The question is which pressure gives KScHf2O6 (Amm2) a minimum direct gap of 4.130 eV, within 0.008 eV. It is answered by calculations with r2SCAN, carried out in VASP 6.6.1. Calculations are available only at the following settings: 0, 5, 10 and 15 GPa.

The first setting tried is 5 GPa, and the value there is 4.182 eV. Too high so far. To find out which way to move, a second run is made at 0 GPa, and it yields 4.131 eV. The result agrees with the target of 4.130 eV within the tolerance, so the search stops here.